Calculations with PBE in SIESTA are run on one candidate at a time to find which of 11 crystals of three elements has a longitudinal speed of sound of 6.5 km/s, within 0.1 km/s. For each candidate, the mean nearest-neighbour distance is already available from earlier calculations and is collected in the table that follows.

```
candidate                  mean nearest-neighbour distance (Å)
SrHfO3 (cubic perovskite)                               2.2444
Cs4I3Cl (Im-3m)                                         3.8801
GaAlAs2 (P3m1)                                          2.4976
Cd4Se3S (P-43m)                                         2.6273
MgGeN2 (R3m)                                            1.9088
NaCdP (P6_3mc)                                          2.6587
ZrAlCu2 (Heusler)                                       2.7037
Ca2AsH (P4/mmm)                                         2.5628
NbAg3S4 (P-43m)                                         2.4301
LaOF (half-Heusler)                                     2.4990
ZnSiSb2 (R3m)                                           2.6307
```

In earlier results for crystals of three elements, a lower longitudinal speed of sound mostly appears together with a larger mean nearest-neighbour distance, and the search used this relation to decide which candidates to calculate.

Calculating NbAg3S4 first yields a longitudinal speed of sound of 3.3 km/s. The result is too low. A crystal with a smaller mean nearest-neighbour distance is chosen next, namely MgGeN2, with 1.9088 Å, and the calculation gives 7.2 km/s. To bring the value down, the search turns to SrHfO3, which has a larger mean nearest-neighbour distance of 2.2444 Å. Its result is 6.5 km/s. This crystal is therefore the one the search was looking for, found after three runs.